Search for the pressure that brings the lattice parameter a of Ba2TiPbO6 (P4/mmm) to 4.0889 Å, within 0.0040 Å. The values are calculated with r2SCAN in the unnamed code. The calculations can be done at 0, 2.5, 5, 7.5 and 10 GPa and at no other setting.

A first calculation at 0 GPa yields 4.1536 Å. Because pressure usually shortens the lattice parameters and the current value is too high, the next setting to try is 2.5 GPa. This yields 4.1310 Å.

By a linear estimate the target lies near 7.2 GPa. The nearest setting available is 7.5 GPa. Result: 4.0909 Å. The tolerance is met. The search stops here.